Which strain along [0001] under uniaxial stress brings the density of LaYAl2O6 (R32) to 5.87 g/cm³, within 0.01 g/cm³? MACE-MPA-0 calculations in MACE 0.3.16 are made at several settings to find out. Runs are available only at -3, -2, -1 and 0 %.

Starting at -1 % gives a value of 5.84 g/cm³. It is known that stretching a crystal usually lowers its density. The value so far being too low, -2 % was chosen next and gave 5.87 g/cm³. The target of 5.87 g/cm³ is met within the tolerance, and the search is complete.